Locating a prescribed shear modulus within crystals of three elements

We seek, among 8 crystals of three elements, a crystal whose shear modulus is 20.62 GPa, to within 2.00 GPa. Candidates are calculated one after another with SevenNet-0 in SevenNet 0.13.0. The table below lists the volume per atom of each candidate, as known from earlier calculations.

```
candidate                  volume per atom (Å³)
TiVCo2 (Pmm2)                              12.5
CoNi2Cu (Pmm2)                             11.1
TaHgO3 (cubic perovskite)                  13.1
CaAgAs (P6_3/mmc)                          22.6
WTeO6 (R32)                                12.8
NbTeO (Cmmm)                               18.8
MgAuSn (P6_3mc)                            22.9
MnAl4Ag (I4/mmm)                           17.0
```

Among crystals of three elements, a larger volume per atom has in earlier results mostly gone together with a lower shear modulus. The search draws on this tendency.

Starting with MgAuSn, we obtain 8.08 GPa. The next candidate, NbTeO, has a smaller volume per atom of 18.8 Å³, since the last result was too low. It gives 20.99 GPa. This value is close enough to the target of 20.62 GPa. The search among the crystals ends here.